**The biaxial strain in the (100) plane needed for a set in-plane stress of Si3GeO8 (C2/m)**

Runs with PBEsol in VASP are to find the biaxial strain in the (100) plane at which the in-plane stress of Si3GeO8 (C2/m) is −7.4 GPa, within 0.8 GPa. Choice of setting is restricted to -1.5, -0.75, +0.75 and +1.5 %.

First run at +0.75 %: 4.0 GPa.

Because more stretching needs more tensile stress and the current value is too high, −1.5 % is tried next. It gives −7.9 GPa. This lies within tolerance. No further runs are needed.